### Tuning MgScAg2 (Heusler) to a target density by way of the biaxial strain in the (110) plane

For MgScAg2 (Heusler), the biaxial strain in the (110) plane is varied until the density is 6.53 g/cm³ within 0.02 g/cm³. Each run is a PET-OMAD-S calculation in UPET. Possible settings: -3.6, -2.4, -1.2 and 0 % only.

Run one is at -3.6 % and gives 6.74 g/cm³. Stretching a crystal usually lowers its density. With the current value too high, that points to -2.4 %, which gives 6.63 g/cm³. The last two runs give a linear estimate of about -1.3 %. Nearest available: -1.2 %, with 6.53 g/cm³. This is within the tolerance, so the search ends.